For Ti2Si3C5 (P3m1), the lattice parameter a depends on the pressure. Runs with MACE-MPA-0 in MACE 0.3.16 find the pressure that gives 3.1638 Å, within 0.0020 Å. The available settings are 0, 2, 4 and 8 GPa. No other setting can be run.

The search starts at 0 GPa. The result is 3.1738 Å.

The value is too high. We know that pressure usually shortens the lattice parameters. So we move to 4 GPa. The result is 3.1545 Å.

From the last two runs, a straight line puts the target at about 2.1 GPa. At 2 GPa, the closest setting, the run gives 3.1639 Å.

The result is close enough to the target. No further run is needed.